FeN (zinc blende): finding the biaxial strain in the (001) plane that gives a chosen in-plane stress

Which biaxial strain in the (001) plane brings the in-plane stress of FeN (zinc blende) to 5.8 GPa, within 0.6 GPa? Calculations with PBE, carried out in CP2K 2026.2, settle this. Runs are possible at -2.4, -1.2, +1.2 and +2.4 % and at no other setting.

A first calculation at −2.4 % gives −5.0 GPa.

The current value is too low. Since more stretching needs more tensile stress, the setting should move accordingly. The next run uses −1.2 %. Its value is −2.6 GPa.

A straight line through the last two runs reaches the target at about +3.0 %. The nearest available setting is +2.4 %, and it gives 6.1 GPa.

The result falls within the tolerance around the target. The search is complete after three runs.